**Selecting by minimum direct gap among crystals of space group Cm**

My question here is which of 12 crystals of space group Cm reaches a minimum direct gap of 1.40 eV, with a tolerance of 0.07 eV. I answered it by calculating candidates one after another with r2SCAN in VASP.

The following table summarises the formation energy of each candidate, taken from calculations carried out earlier.

```
candidate      formation energy (eV/atom)
Cd5PbS6                            −0.717
Ba4Y2ScInSe10                      −2.078
MgVAsO6                            −2.181
Si7Ge9                              0.012
Zn5Se2S3                           −0.921
CdGe2SnN4                           0.080
Al6GaAs6P                          −0.620
Mg2ZnCdSe4                         −1.126
ZrSnPb2O6                          −2.193
Sc2Al3InN6                         −1.337
Ga3InN4                            −0.487
In4AsP3                            −0.366
```

In earlier results for crystals of space group Cm, the formation energy and the minimum direct gap have mostly moved in opposite directions, a higher formation energy going with a smaller minimum direct gap. I follow this trend in picking the next candidate.

A first calculation, for Ba4Y2ScInSe10, gives 1.89 eV.

The result is above the target. Moving to a higher formation energy, I took Sc2Al3InN6, at −1.337 eV/atom, which gives 2.45 eV.

Against the tendency I had assumed, Sc2Al3InN6 moves the value away from the target. This shows that the formation energy does not determine everything. The search continues. As the value is too high, I went on to In4AsP3, whose formation energy of −0.366 eV/atom is higher. The calculation gives 0.82 eV.

On a linear estimate, the target corresponds to a formation energy of about −0.712 eV/atom. Among the candidates not yet tried, Cd5PbS6 is closest with −0.717 eV/atom. Its result is 1.99 eV.

From the last two results, a linear estimate gives a formation energy of about −0.540 eV/atom for the target. The candidate left with the closest formation energy is Ga3InN4 (−0.487 eV/atom), and it gives 1.39 eV.

With this, I have found the crystal sought. The search took five runs.